Question: which of the 13 crystals that contain boron reaches a band gap of 5.0 eV, within 0.1 eV? It is answered by calculating one candidate at a time with LDA in CP2K. Earlier calculations give the following values of formation energy for the candidates.

```
candidate  structure  formation energy (eV/atom)
B8PN7           Fmm2                     -1.1135
AlB3P2N2       P-6m2                     -0.2067
AlBSbP          P3m1                     -0.0909
GaB5P3N3        Amm2                     -0.1920
Al5BP6            Cm                     -0.5188
BN          wurtzite                     -1.6243
Al2InBSb4       P3m1                      0.1526
Al2InBSb4        R3m                      0.1389
Cr3GaB4         Pmmm                     -0.4081
B4PN3          P-43m                     -0.8645
TiVB2         P4/mmm                     -0.4211
BSbAs2         P-3m1                      0.2749
GaBSbN          P3m1                     -0.0646
```

To choose the next candidate, use the trend seen earlier for crystals that contain boron: those with a higher formation energy mostly have a smaller band gap. The search begins with B8PN7, which gives 2.0 eV. The result lies below the target, so BN, whose formation energy is lower at -1.6243 eV/atom, is tried. It gives 5.0 eV. Here the crystal meets the target of 5.0 eV, and no further candidates need checking.